## Debye temperature among crystals of the Cu3Au type

The aim is to identify, among 14 crystals of the Cu3Au type, a crystal whose Debye temperature is 450.75 K within 10.00 K. Calculations with PBE in VASP are performed on one candidate at a time. The volumes per atom of the candidates are known from previous calculations and are given below.

```
candidate  volume per atom (Å³)
SrCa3                    45.167
CdPt3                    16.497
TaRu3                    14.795
TiAl3                    15.751
NbNi3                    12.494
CuPd3                    14.544
TiPd3                    15.095
ZnPt3                    15.157
TiNi3                    11.748
Co3Cu                    11.184
LaIn3                    27.553
TiPt3                    15.365
Co3Rh                    11.894
Co3Tc                    11.344
```

Prior results for crystals of the Cu3Au type suggest that the Debye temperature is mostly lower where the volume per atom is larger, and the search makes use of this relation.

1. Starting with TiNi3, the calculated Debye temperature amounts to 500.98 K.
2. The value lies above the target. The next candidate is therefore TiPt3, with a larger volume per atom of 15.365 Å³, and its calculation yields 339.59 K.
3. According to a straight line through the two most recent results, the target corresponds to a volume per atom of about 12.874 Å³. The candidate closest to this value is NbNi3, with 12.494 Å³, and it produces 278.87 K.
4. The calculation for NbNi3 departs from the target rather than approaching it. This indicates that other factors besides the volume per atom play a part. The search goes on. As the result is too low, Co3Rh is chosen next, its volume per atom of 11.894 Å³ being smaller. It produces 453.25 K.

This crystal is therefore the one sought, and the search concludes.